The minimum direct gap of Si7PbC8 (P3m1) is to be brought to 2.352 eV, within 0.007 eV, by adjusting the strain along [0001] under uniaxial stress. All runs use GFN1-xTB in tblite. All calculations start from geometries previously relaxed with PBE. The runs were restricted to -3, -2, -1 and 0 %, and no other settings can be evaluated.

Starting at 0 %, the value obtained is 2.298 eV. An extreme setting was used for the first run, and the resulting value fell short of the target. The remaining settings all lie on one side of it. Of these, −1 % came next and gave 2.355 eV. The value is sufficiently close to the target of 2.352 eV, and the search is complete after two runs. By interpolation, a value of precisely 2.352 eV corresponds to roughly −0.95 %.